**Screening crystals of two elements for a target band gap**

Out of 8 crystals of two elements, one is sought whose band gap equals 6.509 eV within 0.200 eV. The band gap is computed candidate by candidate with PBE0 in VASP. The geometries used here come from an earlier relaxation with PBEsol.

The following table gives the known mean atomic mass of each candidate.

| candidate | structure | mean atomic mass (u) |
|---|---|---|
| SnO2 | I4_1/amd | 50.24 |
| GaP | zinc blende | 50.35 |
| AlP | wurtzite | 28.98 |
| Li3Sb | Fm-3m | 35.65 |
| Mg3Sb2 | P-3m1 | 63.29 |
| SiO2 | Fddd | 20.03 |
| TiO2 | C2/m | 26.62 |
| SnO2 | P3_221 | 50.24 |

Earlier work on crystals of two elements links the mean atomic mass to the band gap inversely. Where the mean atomic mass is higher, the band gap mostly falls. This guides the selection.

First, SiO2 is examined. Its band gap is 8.270 eV. The target lies below this value. The next crystal should have a higher mean atomic mass, and AlP, at 28.98 u, is chosen. Its result is 3.377 eV. The last two results define a straight line that meets the target at a mean atomic mass near 23.25 u. The candidate TiO2, with 26.62 u, comes closest. The calculation gives 5.136 eV. The search ends without a match. The results so far and the rule that guided the search put the mean atomic mass of the wanted crystal between 20.03 u and 26.62 u. None of the untried candidates falls in that range. The closest result was that of TiO2, at 5.136 eV.